Selecting one of the crystals that contain sulfur by mean nearest-neighbour distance

This section searches 12 crystals that contain sulfur for one with a mean nearest-neighbour distance of 3.100 Å within 0.020 Å. Each candidate's mean nearest-neighbour distance is calculated in turn with LDA, using SIESTA.

The candidates, with their previously known mean atomic masses, are these:

| candidate | mean atomic mass (u) |
|---|---|
| W3MoTe4S4 (Pm) | 107.18 |
| Cd2Ge2TeS3 (Pmmm) | 74.23 |
| HfW3S4O4 (Cmmm) | 76.85 |
| NiS (rock salt) | 45.38 |
| Li2Ag4S3 (P-3m1) | 60.17 |
| Al2S3 (R-3c) | 30.03 |
| Zn4TeSeS2 (Pm) | 66.53 |
| Mo3SnS8 (P-6m2) | 55.25 |
| Pb4Te2SeS (P4/mmm) | 149.38 |
| GeS2 (rutile) | 45.58 |
| Zn5Se4S (R3m) | 67.48 |
| GeSnSeS (Pm) | 75.59 |

Earlier results for crystals that contain sulfur show that those with a higher mean atomic mass mostly have a larger mean nearest-neighbour distance, and this guides the choice of candidates.

The first candidate is W3MoTe4S4, whose mean nearest-neighbour distance comes out at 2.535 Å. The value falls short of the target, so the next candidate should have a higher mean atomic mass. Pb4Te2SeS, at 149.38 u, gives 3.111 Å. This is the crystal that was sought, and the search ends here.